# Which of the crystals that contain barium comes closest to a target formation energy?

We look for a crystal with a formation energy of -0.772 eV/atom, give or take 0.090 eV/atom, among 13 crystals that contain barium. The calculations use PBE in Quantum ESPRESSO 7.5 and are done for one candidate at a time. The table below lists the volume per atom for each candidate, taken from earlier calculations.

```json
[
  {"candidate": "BaO", "structure": "rock salt", "volume per atom (Å³)": 21.825},
  {"candidate": "BaCO3", "structure": "Pnma", "volume per atom (Å³)": 17.284},
  {"candidate": "BaMnPbBi", "structure": "Imm2", "volume per atom (Å³)": 33.025},
  {"candidate": "BaCo2SbAsO8", "structure": "R3", "volume per atom (Å³)": 14.647},
  {"candidate": "Ba2YTi3O8", "structure": "P4/mmm", "volume per atom (Å³)": 13.104},
  {"candidate": "BaSrCrBiO6", "structure": "F-43m", "volume per atom (Å³)": 14.611},
  {"candidate": "BaHfSiCl", "structure": "R3m", "volume per atom (Å³)": 26.946},
  {"candidate": "Cs2BaPbI6", "structure": "P4/mmm", "volume per atom (Å³)": 57.271},
  {"candidate": "Ba2NbSnO6", "structure": "Pmm2", "volume per atom (Å³)": 14.992},
  {"candidate": "Ba3TiO5", "structure": "I4/mcm", "volume per atom (Å³)": 18.200},
  {"candidate": "BaLiGaF6", "structure": "P312", "volume per atom (Å³)": 15.243},
  {"candidate": "Ba2Bi2O5", "structure": "P2_1/c", "volume per atom (Å³)": 19.831},
  {"candidate": "BaAu2Se2", "structure": "I4/mmm", "volume per atom (Å³)": 24.931}
]
```

We can be guided by a trend seen before in crystals that contain barium: those with a larger volume per atom mostly have a higher formation energy.

We start with BaO. The calculation gives -2.470 eV/atom. Too low. We therefore choose BaMnPbBi, whose volume per atom is larger (33.025 Å³), and find -0.228 eV/atom. The linear estimate from the last two results is a volume per atom of about 30.307 Å³. We take BaHfSiCl, whose volume per atom of 26.946 Å³ is nearest, and obtain -0.742 eV/atom. This crystal meets the requirement, and we stop here after three runs.